## On the choice of biaxial strain in the (010) plane that gives PtMo (Pmma) a desired density

For PtMo (Pmma), the aim is to find the biaxial strain in the (010) plane at which the density comes to 15.855 g/cm³ within 0.010 g/cm³. Calculations with SevenNet-l3i5, carried out in SevenNet, settle the matter. Runs are possible at no settings other than -2.4, -1.6, -0.8 and 0 %, so the question can be answered only to within the spacing of this set.

The search opens with a run at 0 %, which gives 15.631 g/cm³. It is known that stretching a crystal usually lowers its density. With the current value too low, this fixes the side on which the search must continue, and the run with −1.6 % returned 15.851 g/cm³. This lies within the tolerance, and the search ends here.